Calculations with PBE, carried out in CP2K, are used to find the pressure that brings the band gap of K2MgCrF6 (I4/mmm) to 0.908 eV, within 0.020 eV. Of all possible settings, only 0, 2.5, 5 and 10 GPa are covered by calculations.

At 0 GPa, the starting point, the result is 1.192 eV. Too high a value at the very first setting, which lies at one end of the range, leaves settings on one side only. Of these, 5 GPa is tried next and gives 0.896 eV. That result meets the target of 0.908 eV within the tolerance, so no further runs are needed. By interpolation, the setting for exactly 0.908 eV is about 4.80 GPa.